The aim is to find the biaxial strain in the (0001) plane at which the Fermi velocity of MoP (WC type) equals 6.075 ×10⁵ m/s, within a tolerance of 0.060 ×10⁵ m/s. The calculations use PBEsol in CP2K 2026.2. The set of settings at which calculations were possible is limited to 0, +1.2, +2.4 and +3.6 %.

The search begins at 0 %, where the value obtained is 6.387 ×10⁵ m/s. A value that is too high at an extreme setting leaves only one direction open. Accordingly, +2.4 % was examined next, and it gave 5.663 ×10⁵ m/s. Drawing a straight line through the two most recent results suggests about +1.0 %. The run is therefore made at +1.2 %, the nearest available setting, and yields 6.042 ×10⁵ m/s. Since this agrees with the target of 6.075 ×10⁵ m/s to within the tolerance, the search concludes after three runs.